Tuning the volume per atom of WO3 (ReO3 type) through the biaxial strain in the (111) plane

This search aims to find the biaxial strain in the (111) plane at which WO3 (ReO3 type) attains a volume per atom of 13.965 Å³, to within 0.020 Å³, using PBEsol calculations in CP2K. Runs were possible at 0, +1.2, +2.4 and +3.6 % and at no other settings, which limits the question to these points.

The first run, at +1.2 %, gives 13.716 Å³. The value so far was too low. Because stretching a crystal usually gives it more volume, the next run used +3.6 %, which gave 13.973 Å³. This meets the target of 13.965 Å³ within the tolerance, and the search stops.